### In-plane Young's modulus across sheets that contain chlorine: finding a suitable candidate

This search covers 10 sheets that contain chlorine. The goal is an in-plane Young's modulus of 18 N/m within 4 N/m, and candidates are calculated one after another using PBE in Quantum ESPRESSO.

For each candidate we already have the mean nearest-neighbour distance from previous calculations, as listed here:

| candidate | mean nearest-neighbour distance (Å) |
|---|---|
| MgCl2 | 2.526 |
| Hf2BrN2Cl | 2.367 |
| InCl | 2.855 |
| SnCl2 | 2.893 |
| PbCl2 | 2.942 |
| ZnCl2 | 2.488 |
| MnCl2 | 2.550 |
| Zr2BrN2Cl | 2.379 |
| LiAlCl4 | 2.356 |
| CdCl2 | 2.673 |

Earlier results for sheets that contain chlorine show that those with a larger mean nearest-neighbour distance mostly have a lower in-plane Young's modulus. We use this to guide the choice of the next candidate.

1. The first candidate is Hf2BrN2Cl, and its in-plane Young's modulus comes out at 128 N/m.
2. Since the value is too high, the next choice is PbCl2, whose mean nearest-neighbour distance of 2.942 Å is larger. It yields 16 N/m.

That result is within the tolerance, so this crystal is the one sought.